### Bulk modulus across crystals that contain arsenic and the search for a target value

The question here is which of 9 crystals that contain arsenic has a bulk modulus of 53.68 GPa, within 2.00 GPa. The bulk modulus is calculated with revPBE in SIESTA 5.4.2, one candidate at a time. The table below lists the volume per atom for each candidate, taken from earlier calculations.

| candidate | volume per atom (Å³) |
|---|---|
| Al3Sb2As (Imm2) | 28.413 |
| Al3As2P (P3m1) | 23.100 |
| InAs (zinc blende) | 30.817 |
| GaAs (zinc blende) | 24.953 |
| K4HgAs2 (R-3m) | 39.344 |
| CsHg4As3 (P4/mmm) | 28.232 |
| Al3SbAs2 (Imm2) | 26.322 |
| MgSnAs2 (P3m1) | 29.993 |
| AlAs (wurtzite) | 24.119 |

What helps here is that, for crystals that contain arsenic, earlier results show a larger volume per atom mostly going with a lower bulk modulus. I picked candidates on that basis.

1. First came InAs. Its bulk modulus came out at 47.18 GPa.
2. Too low, so the search moved to a smaller volume per atom. The next candidate, Al3Sb2As with 28.413 Å³, gave 52.55 GPa.

That matches the target of 53.68 GPa within the tolerance, so this is the crystal I was looking for. It took two runs to find it.